At which strain along [110] under uniaxial stress does the volume per atom of NbP (I4_1md) reach 15.45 Å³ within 0.01 Å³? Determined by calculations with PET-OMAD-S in UPET. Only the settings -1.6, -0.8, 0, +0.8 and +1.6 % are available for runs.

The first run, at 0 %, gives 15.57 Å³. The value so far is too high. Since stretching a crystal usually gives it more volume, the next setting is −0.8 %, which gives 15.51 Å³. A straight line through the last two runs reaches the target at about −1.60 %. The nearest available setting, −1.6 %, gives 15.45 Å³. The search is complete after three runs, as this result lies within tolerance.